**Finding the biaxial strain in the (001) plane that gives InB3N4 (P-43m) the wanted bulk modulus**

In this exercise, the biaxial strain in the (001) plane is varied until the bulk modulus of InB3N4 (P-43m) lies within 1.0 GPa of 268.1 GPa. The bulk modulus is calculated with PBEsol in Quantum ESPRESSO 7.5. Runs can only be set up at the following settings: -0.75, 0, +0.75 and +1.5 %.

The first run, at +1.5 %, gives 258.7 GPa. Since the starting setting was an extreme one and its result came out too low, the search can only move in one direction. Trying +0.75 % gives 268.1 GPa. With this, the result is within the tolerance and we stop after two runs.